Finding the share of Be replaced by Zr at which Be (hcp) reaches a target mean nearest-neighbour distance

At which share of Be replaced by Zr the mean nearest-neighbour distance of Be (hcp) comes to 2.9091 Å, within 0.0500 Å, is settled here by calculations with PET-OMAD-S in UPET. Only the settings 0, 16.7, 50, 83.3 and 100 % were available for the runs.

The first run, at 100 %, gives 3.1483 Å.
A value that is too high at an end of the range leaves just one direction to go. So the search moves to 83.3 %. This run gives 2.9324 Å.
Since this result is close enough to the target of 2.9091 Å, the search ends.